To find a crystal among 10 crystals that contain magnesium whose effective electron mass equals 0.56 mₑ within 0.01 mₑ, we calculated the effective electron mass candidate by candidate using WC in GPAW. Prior to these calculations, the crystal structures were relaxed with r2SCAN.

Earlier calculations provide the band gap for each candidate, and these values are collected in the following table.

| candidate | structure | band gap (eV) |
|---|---|---|
| SrMg2AsP | P4mm | 1.59 |
| Mg4Te3Se | P-4m2 | 2.08 |
| MgGeN2 | I-42d | 2.66 |
| MgSiAsP | I2_12_12_1 | 1.15 |
| MgZrO3 | P4mm | 2.34 |
| MgZn2SeS2 | P3m1 | 1.56 |
| MgHfO3 | P4mm | 2.09 |
| MgSnAsP | I2_12_12_1 | 0.82 |
| Ba2MgB2O6 | R-3m | 4.72 |
| MgSc4ZnO8 | F-43m | 3.51 |

Earlier results for crystals that contain magnesium link a larger band gap to a larger effective electron mass in most cases, and this tendency served as a guide in choosing among them.

The first candidate, MgHfO3, gives an effective electron mass of 0.40 mₑ.

As the value lies below the target, the search continued with MgSc4ZnO8, which has a larger band gap of 3.51 eV and gives 0.56 mₑ.

The crystal thus meets the target of 0.56 mₑ within the tolerance and is the one the search was aimed at.